Calculations with PW91 in VASP are run on one candidate at a time to find which of 11 crystals that contain aluminium has a minimum direct gap of 2.2 eV, within 0.1 eV. The table below shows the volume per atom of every candidate, as known from earlier calculations.

\begin{tabular}{lr}
\hline
candidate & volume per atom (Å³) \\
\hline
ScAl2GaN4 (P-42m) & 11.879 \\
ScAlO3 (P4/mbm) & 9.613 \\
AlB2N3 (I-4m2) & 7.388 \\
AlGa2As2P (P3m1) & 22.697 \\
Al2GaInN4 (P-42m) & 12.132 \\
LaAlO3 (P3m1) & 13.742 \\
InAlN2 (R-3m) & 10.712 \\
AlAs (zinc blende) & 23.521 \\
Al2InBN4 (P-42m) & 10.446 \\
AlGa2InAs4 (P-4m2) & 25.040 \\
LiAlO2 (R-3m) & 8.242 \\
\hline
\end{tabular}

Since earlier results for crystals that contain aluminium show that those with a larger volume per atom mostly have a smaller minimum direct gap, the volume per atom served as a guide in choosing the next candidate.

1. Calculating Al2InBN4 first yields a minimum direct gap of 1.9 eV.
2. Being below the target, this calls for a smaller volume per atom. The next candidate is therefore LiAlO2, whose volume per atom of 8.242 Å³ leads to 6.4 eV.
3. Since the value lies above the target, the search moves to a larger volume per atom and takes ScAlO3 (9.613 Å³), which yields 2.2 eV.

With this the search ended, since this crystal meets the target of 2.2 eV, after three runs in total.